Selection of a crystal from crystals of three elements by its volume per atom

Target: a volume per atom of 14.4 Å³, within 0.4 Å³. Candidates: 12 crystals of three elements. Each is calculated in turn with CHGNet 0.3.0 in the chgnet package. The table lists the known mean atomic mass of each candidate.

```
candidate  structure  mean atomic mass (u)
Ti2AlN      P6_3/mmc                 34.18
WSiO5             Pm                 41.70
ScAl3C3     P6_3/mmc                 23.13
Ti3CN2         P-3m1                 30.60
Ti4C3N          R-3m                 30.19
AgGaS2         I-42d                 60.43
K2SnF6         P-3m1                 34.54
LaBO3         P2_1/m                 39.54
ZnCdO2         P-4m2                 52.45
Al2NiPt       P4/mmm                 76.93
BaFe2As2      I4/mmm                 79.77
Ti3VSi8         C222                 34.94
```

Guide for the search: earlier results for crystals of three elements. In these, the volume per atom is mostly larger where the mean atomic mass is higher.

Run 1: LaBO3. Result: 13.1 Å³.

The result falls short. The search moves to a higher mean atomic mass. The candidate is ZnCdO2, at 52.45 u. The result is 14.6 Å³.

This crystal is the one sought. The search ends after two runs.